At which biaxial strain in the (100) plane does the volume per atom of TaNbV2O10 (Pm) come to 12.88 Å³, within 0.03 Å³? This was determined from r2SCAN calculations in the unnamed plane-wave code. Only the settings -2.4, -1.2, 0, +1.2 and +2.4 % are accessible in the present set of runs.

We started at 0 %, which gives 13.01 Å³. At this stage the result was too high. It is known that stretching a crystal usually gives it more volume, so −1.2 % was chosen next, giving 12.86 Å³.

The result agrees with the target of 12.88 Å³ within the tolerance, so the search stopped here. Exactly 12.88 Å³ would follow at approximately −1.04 %, as interpolated between the runs.